**A search among crystals of space group P-62m for a given transverse speed of sound**

The target is a transverse speed of sound of 2.26 km/s, within 0.05 km/s, among 9 crystals of space group P-62m. We evaluate the candidates singly with MACE-MPA-0 in MACE 0.3.16.

The table lists the mean atomic mass of each candidate, which is already known.

```
candidate	mean atomic mass (u)
Ta2WN3	98
Hf3Bi2S3	131
TiVGe	57
BaSr5O6	56
Hf3Sb2S3	109
Ti3Ni3Si2Ge	50
ScPdSi	60
Hf3As2S3	98
Fe6Ge2B	55
```

Earlier results for crystals of space group P-62m show that those with a higher mean atomic mass mostly have a lower transverse speed of sound. This guides the choice of candidates.

Hf3Bi2S3 comes first and gives 1.83 km/s. The value falls short, so we move to Hf3Sb2S3, with a lower mean atomic mass of 109 u. It returns 2.10 km/s. Since the value lies below the target, we choose a lower mean atomic mass and calculate Ta2WN3 (98 u), which gives 2.27 km/s. This crystal is the one the search looks for, so it ends here.